Which of 12 crystals that contain rhodium has a volume per atom of 17.0 Å³, within 0.2 Å³? I worked through them one at a time with r2SCAN calculations in the unnamed code. The mean atomic mass is already known for every candidate, as listed below.

| candidate | mean atomic mass (u) |
|---|---|
| Ta3Rh (Cu3Au type) | 161.44 |
| Rh7Sn (Fm-3m) | 104.89 |
| Al12Ni2Rh6IrRu3 (Fmm2) | 64.75 |
| LiRh2Si2 (P4/mbm) | 53.79 |
| Na2LiLu3Rh3Sb3 (Imm2) | 104.32 |
| LiZn2Rh (Heusler) | 60.15 |
| NbAlRhMo (P4mm) | 79.69 |
| V2CrRh5 (Amm2) | 83.55 |
| Al2RhOs (Heusler) | 86.78 |
| AlCu6Rh (P-6m2) | 63.90 |
| LaRh3B (Pm-3m) | 91.69 |
| PtRhIr2 (P4/mmm) | 170.61 |

Earlier results for crystals that contain rhodium suggest that the volume per atom is mostly larger when the mean atomic mass is higher. That guided my choice. For LaRh3B, my first candidate, the volume per atom is 15.4 Å³. The value is too low, so Rh7Sn is tried next for its higher mean atomic mass of 104.89 u. It gives 14.4 Å³. That result for Rh7Sn goes against the trend, so the mean atomic mass alone doesn't decide it. I continued from this point. To bring the value up, Ta3Rh is chosen for its higher mean atomic mass (161.44 u). Result: 17.1 Å³. So this is the crystal I was looking for.